Screening crystals of space group R3m by elastic constant C13

I searched 11 crystals of space group R3m for an elastic constant C13 of 114.6 GPa, allowing 5.0 GPa. The calculations were made with PET-OMAD-S in UPET 0.3.1, one candidate after another.

As a starting point, here are the formation energies of the candidates from earlier calculations.

| candidate | formation energy (eV/atom) |
|---|---|
| TiMoN2 | -0.912 |
| InCdSbS | -0.295 |
| In3B4Sb4As3 | 0.314 |
| TiCdSb2 | 0.094 |
| AlGa3InP5 | -0.374 |
| Li4Al2CdPd | -0.368 |
| InAuTe2 | -0.124 |
| Ti2NbN2 | -1.533 |
| CuSiAsS | -0.299 |
| HfTaVC2 | -0.615 |
| TiRuCN | -0.531 |

Earlier results for crystals of space group R3m show that those with a higher formation energy mostly have a lower elastic constant C13. I used this to guide the choice of candidates.

1. The first calculation, for InCdSbS, gave 30.4 GPa.
2. The result being too low, the next candidate was TiMoN2, which has a lower formation energy (-0.912 eV/atom). It gave 188.3 GPa.
3. The last two results, taken on a straight line, point to a formation energy of about -0.624 eV/atom. With -0.615 eV/atom, HfTaVC2 comes nearest of the remaining candidates, and its result was 117.3 GPa.

The search can stop here, as this crystal matches the target value, 114.6 GPa.